**Finding the strain along [0001] under uniaxial stress that gives NiBi (NiAs type) a target mean nearest-neighbour distance**

This search asks at which strain along [0001] under uniaxial stress the mean nearest-neighbour distance of NiBi (NiAs type) reaches 2.6187 Å, within 0.0020 Å. LDA calculations in CP2K answer it. Runs exist only at the following settings: -2, -1, 0, +1 and +2 %.

The first run, at +2 %, gives 2.6295 Å.

The value so far is too high. Since stretching a crystal usually moves its atoms apart, the search moves to +1 %, which gives 2.6177 Å.

This value falls within the tolerance of the target, so the search ends here after two runs.